The question is simple to state: what pressure gives SiSn (I-4m2) a volume per atom of 20.1 Å³, to within 0.1 Å³? Calculations with PET-OMAD-S in UPET provide the answer. The settings at which I am able to carry out runs are 0, 2, 4 and 6 GPa.

I start with a run at 0 GPa and obtain 21.1 Å³. My result is too high at this point. Since pressure lowers the volume per atom, the next setting should be 2 GPa. It gives 20.5 Å³. Fitting a straight line through the two latest runs, I estimate 3.3 GPa. At 4 GPa, the closest setting available, the value is 20.1 Å³. This is within the tolerance, so the search ends here.